Goal: a formation energy of -1.2727 eV/atom, within 0.0300 eV/atom, among 10 crystals that contain aluminium. Method PET-OMat-S+D3(BJ), program UPET 0.3.1, one crystal per run. From earlier calculations, volume per atom is already available for each candidate:

| candidate | structure | volume per atom (Å³) |
|---|---|---|
| AlGa2InTe4 | P3m1 | 31.2 |
| AlN | NiAs type | 8.4 |
| AlGaRu | Fdd2 | 13.7 |
| Al3In3Bi3As2P | Cm | 29.7 |
| Sr3AlN3 | P6_3/m | 18.9 |
| Al2InAsP2 | I-4m2 | 22.7 |
| Al2GaP2N | I-4m2 | 16.2 |
| Al4Ga3InAs2P6 | Pm | 21.5 |
| ZnAl4CdSe8 | C2 | 24.4 |
| Al3AsP2 | Pmn2_1 | 21.0 |

Guide for the search: in earlier results for crystals that contain aluminium, formation energy mostly rises with volume per atom, a larger volume per atom going with a higher formation energy.

Start with ZnAl4CdSe8: -0.7796 eV/atom.

Above target, so smaller volume per atom next: AlGaRu, volume per atom 13.7 Å³, gives -0.5603 eV/atom.

AlGaRu moved the result away from the target, against the rule of thumb. Volume per atom does not decide alone. Search continues. With the value too high, AlN follows, with a smaller volume per atom of 8.4 Å³. It yields -1.2873 eV/atom.

That meets the target of -1.2727 eV/atom, so this crystal is the one looked for. Stopped after three runs.